## Identification of a crystal of prescribed effective hole mass among crystals that contain sulfur

The task is to find, among 10 crystals that contain sulfur, one whose effective hole mass equals 0.382 mₑ within 0.008 mₑ. Each candidate is calculated in turn with SIESTA at the LDA level. In the following table, the minimum direct gap known from earlier calculations is shown for each candidate.

```
candidate,minimum direct gap (eV)
Zn5HgS6 (Pm),1.5
AlAuS2 (I-42d),1.0
Mg4Te2SeS (P3m1),1.7
Al8Te3Se3S2 (Pm),0.8
Mo2SeS3 (P-3m1),1.6
In2SeS (P-3m1),0.5
PtS (P4_2/mmc),0.3
CdS (P6_3mc),1.2
CdZnS2 (R3m),1.5
Zr2SN2 (P6_3/mmc),1.5
```

Earlier results for crystals that contain sulfur show that a larger minimum direct gap mostly goes with a larger effective hole mass. This is used to guide the choice of candidates.

For In2SeS, the first candidate, an effective hole mass of 0.143 mₑ is calculated.

The value falls short of the target. Next, CdS is chosen for its larger minimum direct gap (1.2 eV), and 0.300 mₑ is obtained.

A straight line through the last two results puts the target at a minimum direct gap of about 1.6 eV. Of the remaining candidates, Mo2SeS3 comes nearest (1.6 eV) and gives 0.818 mₑ.

Since the result is too high, a smaller minimum direct gap is required. The candidate Zn5HgS6 (1.5 eV) gives 0.384 mₑ.

The target, 0.382 mₑ, is met by this crystal, which is therefore the one sought.